**A search among crystals of three elements for a given mean nearest-neighbour distance**

The task is to find, among 11 crystals of three elements, a crystal with a mean nearest-neighbour distance of 2.41 Å, within 0.02 Å. Candidates are calculated one at a time with rSCAN in GPAW. Each candidate is listed below with its mean atomic mass, which is already known.

```
candidate                  mean atomic mass (u)
Zn3Te2Se (P3m1)                              88
Ti3NiSi4 (Pmc2_1)                            39
ScAlN2 (P3m1)                                25
BaCu2S2 (I4/mmm)                             66
BaTiO3 (cubic perovskite)                    47
LaGaO3 (cubic perovskite)                    51
AlInSe2 (P4/mmm)                             75
TaVGe4 (Pmc2_1)                              87
Al2CuRu (P4/mmm)                             55
ZrSeO (half-Heusler)                         62
CaCu2S2 (I4/mmm)                             46
```

In earlier results for crystals of three elements, the mean nearest-neighbour distance is mostly larger when the mean atomic mass is higher. This relation is used to select the next candidate. The search starts with TaVGe4, which gives 2.59 Å. The result is too high. The next candidate, AlInSe2, has a lower mean atomic mass (75 u) and gives 2.83 Å. For AlInSe2, the result departed from the target, in contrast to the expected trend. This shows that the mean atomic mass alone does not decide the result. The search continues. Since the value exceeds the target, a crystal with a lower mean atomic mass is chosen next. This is CaCu2S2, at 46 u, which gives 2.52 Å. Drawing a straight line through the two latest results gives a mean atomic mass of roughly 36 u. Among the candidates left, Ti3NiSi4 (39 u) is closest and gives 2.42 Å. This crystal therefore meets the criterion, and the search stops after four runs.